## The density of Be4TeO7 (F-43m) versus the pressure, and where it meets the target

At what pressure does Be4TeO7 (F-43m) get a density of 4.203 g/cm³, within 0.010 g/cm³? Calculations with PBEsol in VASP 6.6.1 answer that. Settings other than 0, 3, 6 and 12 GPa could not be run, so only those values are covered.

I began at 12 GPa and got 4.401 g/cm³. So far the result is too high, and pressure raises the density. That points to 3 GPa, and running it gave 4.226 g/cm³. Still short of the target after a step the right way, so the run goes on to 0 GPa. It gives 4.163 g/cm³. In the end no available setting works. The target, 4.203 g/cm³, lies between the results of the neighbouring settings 0 GPa and 3 GPa, and both fall outside the tolerance. 3 GPa is closest, at 4.226 g/cm³, and a straight-line estimate between the two puts the target near 1.9 GPa.